## Locating the biaxial strain in the (100) plane at which W4Te3S5 (Cm) reaches a target mean nearest-neighbour distance

The question is which biaxial strain in the (100) plane brings the mean nearest-neighbour distance of W4Te3S5 (Cm) to 2.477 Å, within 0.001 Å. Calculations with MACE-MPA-0+D3(BJ) in MACE answer it. The available settings are limited to -3.6, -2.4, -1.2 and 0 %.

The first run, at 0 %, gives 2.486 Å. The value is too high. Since stretching a crystal usually moves its atoms apart, the next setting is −1.2 %, which gives 2.481 Å.

By a linear estimate the target lies at about −2.2 %. The next run is at the nearest available setting, −2.4 %: 2.477 Å. This meets the target of 2.477 Å within tolerance, so no further runs are needed.

The following table lists each of the runs above in the order in which they were carried out.

| strain (%) | mean nearest-neighbour distance (Å) |
|---|---|
| 0 | 2.486 |
| −1.2 | 2.481 |
| −2.4 | 2.477 |